### Which biaxial strain in the (0001) plane gives HfSeS (P3m1) the density I want

The question here is which biaxial strain in the (0001) plane gives HfSeS (P3m1) a density of 6.89 g/cm³, within 0.02 g/cm³. I calculated it with PBE+D3(BJ) in VASP. Runs are possible at -1, 0, +1 and +2 % and at no other settings.

The first run, at 0 %, gives 7.01 g/cm³. The result so far is too high. Since stretching a crystal usually lowers its density, I moved to +2 %, which gives 6.80 g/cm³.

The linear estimate from the last two points is about +1.1 %. I ran the closest available setting, +1 %, and got 6.90 g/cm³. The target of 6.89 g/cm³ is met within the tolerance, and the search stops.